### A search among crystals that contain aluminium for a given effective electron mass

We look for a crystal among 12 crystals that contain aluminium whose effective electron mass is 0.409 mₑ, to within 0.020 mₑ. Each candidate is calculated in turn with PBE, using Quantum ESPRESSO 7.5.

Earlier calculations provide the band gap for every candidate, as summarised below.

\begin{tabular}{lr}
\hline
candidate & band gap (eV) \\
\hline
AlInO3 (R-3) & 2.41 \\
Al3AsP2 (P3m1) & 1.37 \\
MgHfAl2O6 (R32) & 3.74 \\
Al5InN6 (Pm) & 2.21 \\
YAl2BN4 (P3m1) & 1.96 \\
Al4GeO8 (C2/m) & 3.72 \\
Al4GaSb5 (R3m) & 0.53 \\
ScAlO3 (R3m) & 4.03 \\
Al5Ga2As5P2 (R3m) & 1.13 \\
ScAlIn2N4 (P2/m) & 0.73 \\
Y3Al3In2N8 (Cm) & 1.43 \\
Al2GaN3 (Cm) & 3.17 \\
\hline
\end{tabular}

The choice of candidates is guided by earlier results for crystals that contain aluminium, in which a larger band gap mostly came with a larger effective electron mass.

The search begins with Al5Ga2As5P2. Its calculated effective electron mass is 0.093 mₑ.

That is below the target, so we choose YAl2BN4, whose band gap of 1.96 eV is larger. It gives 0.379 mₑ.

A straight line through the last two results places the target at a band gap of about 2.05 eV. The closest remaining candidate is Al5InN6 (2.21 eV), which gives 0.262 mₑ.

The result for Al5InN6 moved away from the target, against the rule of thumb. The band gap is evidently not all that counts, and the search continues. Since the value is too low, the next candidate is AlInO3, with a larger band gap of 2.41 eV. Its result is 0.262 mₑ.

Since the value is too low, the next candidate is Al2GaN3, with a larger band gap of 3.17 eV. Its result is 0.258 mₑ.

Contrary to the rule of thumb, Al2GaN3 lies further from the target than before. So the band gap does not decide alone, and we go on. Since the value is too low, the next candidate is Al4GeO8, with a larger band gap of 3.72 eV. Its result is 0.408 mₑ.

It matches the target of 0.409 mₑ within the tolerance, and the search stops after six runs.